## Mo2TeSe3 (P3m1): reaching a set strain normal to the plane by adjusting biaxial strain in the (0001) plane

For Mo2TeSe3 (P3m1), I want to know at which biaxial strain in the (0001) plane the strain normal to the plane equals 0.37 % to within 0.07 %. I run VASP 6.6.1 with PBE+D3(BJ) at a series of settings to find out. I have set up calculations at -1.6, -0.8, +0.8 and +1.6 % only. Settings between these values are not possible.

At −1.6 % I get 0.69 %. The value so far was too high. Since a crystal that is stretched in a plane usually gets thinner across it, I moved to +0.8 %, on the side this points to, and obtained −0.33 %. From a straight line through the two most recent points, the target should be near −0.85 %. Running at −0.8 %, the closest available setting, gives 0.34 %. This result lies within the tolerance, and I ended the search at this point.